The task: find the strain along [010] under uniaxial stress that gives Ga4In4As3P5 (Cm) a volume per atom of 24.080 Å³, within 0.010 Å³. We calculate with PBE+D3(BJ) in SIESTA. The runs exist for -0.8, 0, +0.8 and +1.6 %, and for no other settings.

We begin with 0 %. This gives 24.174 Å³.

Our current result is too high. Because stretching a crystal usually gives it more volume, we choose -0.8 % next. That run gives 24.079 Å³. This is close enough. We end the search here.